For Ta2C (CdI2 type), the thickness of a film with (10-10) faces is varied until the surface energy lies within 0.003 J/m² of 3.840 J/m². The surface energy at each setting is calculated with r2SCAN in VASP 6.6.1. Runs are available only at 5.4, 8, 10.7 and 13.4 Å.

We begin at 5.4 Å and obtain 3.736 J/m². A run at one limit of the range gave a value that is too low. The search can only move inward from there. Next comes 10.7 Å, with a result of 3.848 J/m². Since the runs at 5.4 Å and 10.7 Å bracket the target, 8 Å is tried next and gives 3.840 J/m². This is within the tolerance, and the search ends.